# Selection by minimum direct gap from crystals that contain magnesium

Among 8 crystals that contain magnesium, which one has a minimum direct gap of 3.6 eV to within 0.1 eV? I find out by calculating candidates one by one with rev-vdW-DF2, in Quantum ESPRESSO 7.5. The structures used here had been relaxed beforehand with PBEsol, not with the method of the calculations themselves. Known beforehand is the mean atomic mass of each candidate. It is listed here.

| candidate | structure | mean atomic mass (u) |
|---|---|---|
| MgSe | wurtzite | 52 |
| Mg3Te2Se | Imm2 | 68 |
| MgZn2O3 | I-4m2 | 34 |
| Mg3Ag2Te4 | P-43m | 89 |
| Mg3PbS4 | R3m | 51 |
| MgZnO2 | R-3m | 30 |
| Mg3Ag2Se4 | P-43m | 67 |
| MgO | wurtzite | 20 |

Earlier results for crystals that contain magnesium show that those with a higher mean atomic mass mostly have a smaller minimum direct gap, and I use this to guide the choice. A first calculation, for Mg3Ag2Te4, gives a minimum direct gap of 0.9 eV. Too low. I therefore pick MgO, whose mean atomic mass is lower at 20 u, and obtain 3.5 eV. This crystal meets the target of 3.6 eV, so the search ends here.